The aim is to find the biaxial strain in the (001) plane at which the mean nearest-neighbour distance of Bi4Sb2Te9 (C2/m) reaches 3.1039 Å, within 0.0020 Å. Calculations with PBE+D3(BJ) in VASP are used. Runs can be made at 0, +1.5, +3 and +4.5 % and at no other settings.

Starting at +1.5 %, the result is 3.0778 Å. The current value is too low, and stretching a crystal usually moves its atoms apart. The search therefore moves to +3 %, which yields 3.0909 Å. A straight line through the last two runs reaches the target at about +4.5 %. The nearest available setting, +4.5 %, gives 3.1041 Å. The result meets the target of 3.1039 Å within tolerance, so the search stops here, after three runs.